Aim: find the biaxial strain in the (110) plane at which the density of Ba2TiSnO6 (P4/mmm) reaches 6.541 g/cm³, within 0.020 g/cm³. Calculations with r2SCAN in VASP 6.6.1 answer this. Calculations can be done at -2, -1, 0, +1 and +2 % and at no other setting.

At 0 %, the first run gives 6.630 g/cm³. The value so far is too high. Since stretching a crystal usually lowers its density, the next setting is +2 %. It gives 6.454 g/cm³. Drawing a straight line through the last two results points to about +1.0 %. The next run is at +1 %, the nearest possible. It gives 6.542 g/cm³. This matches 6.541 g/cm³ within the tolerance. The search stops after three runs.

The table lists all runs in the order in which they were made.

```
strain (%)	density (g/cm³)
0	6.630
2	6.454
1	6.542
```